### Control of band gap in LaLuMgO4 (I4mm) by pressure

This study identifies, by calculation, the pressure required for the band gap of LaLuMgO4 (I4mm) to equal 2.930 eV within 0.005 eV. All runs use PBE as implemented in SIESTA. Structural relaxation was carried out beforehand at the r2SCAN level. Runs are available exclusively at 0, 3, 6, 9 and 12 GPa, and no intermediate settings were examined.

An initial run at 0 GPa yields 2.956 eV.

With the extreme setting yielding an excessive value in the first run, the remaining candidates all lie on a single side. The subsequent calculation at 3 GPa returns 2.932 eV. This value meets the target within the tolerance, and no further calculations are required.